This page records a search for the biaxial strain in the (0001) plane at which the volume per atom of ZnHg4Se5 (R3m) comes to 29.195 Å³, with a tolerance of 0.010 Å³. All runs use CHGNet 0.3.0 in the chgnet package. We can run calculations at -0.5, 0, +0.5 and +1 % and at no other settings.

At 0 %, the first value obtained is 29.265 Å³.

The current value is too high. It is known that stretching a crystal usually gives it more volume, so -0.5 % is the sensible next step. The run at -0.5 % gives 29.195 Å³. This meets the target of 29.195 Å³ within the tolerance, so no further runs are needed.